Among 15 crystals of two elements, one with a maximum zone-centre phonon frequency without LO shift of 509.6 cm⁻¹ is sought, within 4.0 cm⁻¹. The candidates are calculated one by one with Tersoff in LAMMPS.

Earlier calculations give the bulk modulus for every candidate. They are listed here.

| candidate | bulk modulus (GPa) |
|---|---|
| Si3Ge5 (P-43m) | 83.6 |
| Si9Ge (R3m) | 95.4 |
| Si3Ge (P-4m2) | 91.9 |
| Si9Ge5 (R3m) | 89.5 |
| Si7Ge5 (Cm) | 88.1 |
| SiGe (wurtzite) | 86.3 |
| GaAs (zinc blende) | 73.5 |
| SiGe3 (P-4m2) | 80.9 |
| Si11Ge (Pmm2) | 95.8 |
| SiGe (Pm) | 86.3 |
| SiGe (Pmna) | 86.3 |
| SiGe9 (R3m) | 77.8 |
| Si7Ge3 (Cm) | 90.7 |
| Si7Ge5 (P3m1) | 88.0 |
| SiGe (Pmma) | 86.3 |

Earlier results for crystals of two elements show a trend. Those with a higher bulk modulus mostly have a higher maximum zone-centre phonon frequency without LO shift. This trend guides the choice of candidates.

The search starts with GaAs. The result is 349.3 cm⁻¹. This is too low. So a crystal with a higher bulk modulus is next: Si3Ge, with 91.9 GPa. It gives 518.0 cm⁻¹. The last two results, joined by a straight line, suggest a bulk modulus of about 91.0 GPa. Si7Ge3 is nearest among those left, at 90.7 GPa. It gives 523.5 cm⁻¹. The result for Si7Ge3 moved away from the target, against the rule of thumb. So the bulk modulus is not all that counts. The search goes on. Being too high, this calls for a candidate with a bulk modulus that is lower. Si9Ge5, at 89.5 GPa, gives 515.5 cm⁻¹. The result is above the target. The next candidate should have a lower bulk modulus. That is Si7Ge5 (Cm), at 88.1 GPa, which gives 511.7 cm⁻¹. The result is within the tolerance of the target. This crystal is the answer, found after five runs.